**The pressure at which AlRu (CsCl type) reaches a set density**

At which pressure does the density of AlRu (CsCl type) come to 7.89 g/cm³, within 0.02 g/cm³? The search answers this with PBE calculations in Quantum ESPRESSO. Calculations are available only at 0, 2.5, 5 and 7.5 GPa.

Run 1 is at 5 GPa and gives 8.03 g/cm³.

A result that is too high calls for a change of setting. The change is chosen because pressure raises the density. 2.5 GPa is taken next. It yields 7.94 g/cm³.

A linear estimate gives about 1.1 GPa. The run is made at 0 GPa, as close as the settings allow. The result is 7.85 g/cm³.

The target is 7.89 g/cm³. It lies between the results of 0 GPa and 2.5 GPa, which are next to each other. Neither is close enough. The best available setting is 0 GPa, giving 7.85 g/cm³. Interpolating between the two gives about 1.1 GPa.